We want to know the biaxial strain in the (001) plane for which the density of LaAlO3 (Imma) comes to 6.2 g/cm³ within 0.1 g/cm³. Calculations with PBEsol, carried out in VASP, will tell us. The calculations in this exercise can only be run at the following settings: 0, +1.2, +2.4 and +3.6 %.

At 0 %, where we start, the calculation gives 6.6 g/cm³. Since the value is too high and stretching a crystal usually lowers its density, there is no need to test settings on the other side. The next run, at +2.4 %, produces 6.4 g/cm³. The last step went in the right direction but not far enough, so we go on to +3.6 %, which gives 6.2 g/cm³. This meets the target of 6.2 g/cm³ within the tolerance, and the search is complete.